This record follows a search for the biaxial strain in the (110) plane that brings the mean nearest-neighbour distance of Ba2RuO4 (I4/mmm) to 2.216 Å, within 0.003 Å. All runs used PBE in VASP 6.6.1. Keep in mind that runs exist for -1.5, 0, +1.5 and +3 % only.

At 0 %, the first run gives 2.240 Å. At this point the result is too high. It is known that stretching a crystal usually moves its atoms apart. The search therefore continues with -1.5 %, and the value becomes 2.215 Å. The result lies within the tolerance, and no further runs are needed. An interpolation between the runs suggests that exactly 2.216 Å corresponds to about -1.44 %.